**Adjusting the mean nearest-neighbour distance of ZnPdRuPb (P4mm) by biaxial strain in the (001) plane**

Using PBEsol in the unnamed code, we look for the biaxial strain in the (001) plane at which ZnPdRuPb (P4mm) reaches a mean nearest-neighbour distance of 2.725 Å, allowing a deviation of 0.002 Å. The calculations can only be run at the following settings: -1.6, -0.8, 0, +0.8 and +1.6 %.

We start at +0.8 % and obtain 2.714 Å.

Our current result is too low. We know from physics that stretching a crystal usually moves its atoms apart. This points to +1.6 % as the next setting, and the calculation gives 2.725 Å.

This is within the tolerance of the target, so the search ends here.